Al3InO6 (R3): finding the share of Al replaced by Ga that gives a chosen volume per atom

For Al3InO6 (R3), the volume per atom depends on the share of Al replaced by Ga. Runs with PBE in VASP are used to find where it equals 10.5 Å³, within 0.1 Å³. The available runs are limited to 0, 33.3, 66.7 and 100 %.

Starting at 0 %, we obtain 9.7 Å³.
The opening run sat at one end of the range of settings. Its value is too low. This leaves only the settings on one side. The search continues with 66.7 %, which yields 10.5 Å³.
This value is close enough to the target of 10.5 Å³. No further run is needed.